For Si3GeO8 (C2), the biaxial strain in the (001) plane is varied until the calculated strain normal to the plane equals 0.09 % within 0.02 %. All runs use PBEsol in VASP. Calculations are available only at the settings -1.6, -0.8, +0.8 and +1.6 %.

The search begins at -0.8 %, where the result is -0.11 %.

The first result falls short of the target. To learn which way the value changes, a second run is made at +0.8 %, and it yields 0.10 %.

The result falls within the tolerance, which ends the search after two runs.